The question is which of 11 bismuth-doped crystals reaches a change in volume per atom of 5.91 %, within 0.20 %. We answer it by calculating one candidate after the other with PBEsol in GPAW.

Earlier calculations give the following values of distance to the site's neighbours for the candidates.

```
candidate	crystal structure	defect	mean distance to neighbours (Å)
GaAlAs2	Cm	Bi-doped, −0.8% biaxial strain in the (100) plane, cell of 32 atoms	2.619
HfTeF2	P4/mmm	Bi-doped, cell of 32 atoms	2.275
TaGe2	P6_222	Bi-doped, cell of 27 atoms	2.886
Si3Ge3N8	C2	Bi-doped, cell of 28 atoms	2.164
Li3Pb	Fm-3m	Bi-doped, cell of 32 atoms	2.874
MgFe2SnO6	R3	Bi-doped, cell of 40 atoms	2.296
Si2GeSn	P-4m2	Bi-doped, cell of 32 atoms	2.710
Ag3Au3Sn2	P-6m2	Bi-doped, cell of 24 atoms	3.040
Al2GaIn3As6	P3m1	Bi-doped, cell of 36 atoms	2.796
CdSnS3	R32	Bi-doped, cell of 30 atoms	2.736
GeO2	P4_2/mnm	Bi-doped, cell of 24 atoms	2.125
```

A useful guide comes from earlier results for bismuth-doped crystals. Those with a larger distance to the site's neighbours mostly have a smaller change in volume per atom, so we pick candidates with this in mind.

The search opens with Bi-doped Li3Pb. Its change in volume per atom is 0.25 %. This is too low, so we turn to a crystal with a smaller distance to the site's neighbours: Bi-doped GeO2, whose distance to the site's neighbours is 2.125 Å. It gives 7.48 %. By a straight-line estimate, we want a distance to the site's neighbours of about 2.288 Å. The remaining candidate closest to this is Bi-doped MgFe2SnO6, at 2.296 Å, and it gives 3.38 %. A straight line through the last two results puts the target at a distance to the site's neighbours of about 2.190 Å. Among the crystals left, Bi-doped Si3Ge3N8 comes nearest, with 2.164 Å, and it gives 5.90 %. The search is finished, since this crystal comes close enough to 5.91 %. It took four runs.